Calculations with MACE-MPA-0 in MACE are used to determine the biaxial strain in the (100) plane at which Rb6Br5Cl (C2/m) has an in-plane stress of -0.34 GPa, within 0.03 GPa. Runs can be carried out at -1, -0.5, +0.5 and +1 %, and at no other settings.

At -0.5 %, the initial calculation yields -0.17 GPa.

Given that more stretching needs more tensile stress, and that the present value is too high, the setting -1 % follows. Its result is -0.35 GPa.

With this value inside the tolerance, no further runs are needed.

An interpolation between the calculated points places exactly -0.34 GPa at about -0.972 %.